Dependence of the maximum zone-centre phonon frequency without LO shift of GaInN2 (P3m1) on the pressure

The question here is which pressure gives GaInN2 (P3m1) a maximum zone-centre phonon frequency without LO shift of 655 cm⁻¹, within 2 cm⁻¹. It is answered by a series of PBE calculations in VASP 6.6.1. Calculations are available only at the settings 0, 2, 4, 6 and 8 GPa.

The first run, at 0 GPa, gives 619 cm⁻¹. The result of the first run, made at an end of the range, is too low. Only settings on one side are left, and 2 GPa comes next, giving 631 cm⁻¹. A straight line through the last two runs reaches the target at about 6.0 GPa. The nearest available setting is 6 GPa, which gives 654 cm⁻¹. This is close enough to the target of 655 cm⁻¹, and the search stops.

The table below lists all runs described above, in the order in which they were carried out.

| pressure (GPa) | max. phonon at Γ, no LO shift (cm⁻¹) |
|---|---|
| 0 | 619 |
| 2 | 631 |
| 6 | 654 |